The task: find the thickness of a hydrogen-capped film with (110) faces at which Si (diamond) has a band gap of 0.77 eV, give or take 0.04 eV. Each trial is a PBEsol calculation run in Quantum ESPRESSO 7.5. Only the settings 3.8, 7.7, 11.5 and 15.4 Å are open to us, so we work with these.

At 3.8 Å, the first calculation gives 2.05 eV.

We began at one end of the range and got a value above the target. The search can only continue in one direction now. Trying 11.5 Å gives 0.86 eV.

The direction was right, so we continue further, to 15.4 Å. The result is 0.76 eV.

We are within the tolerance now, and the search stops.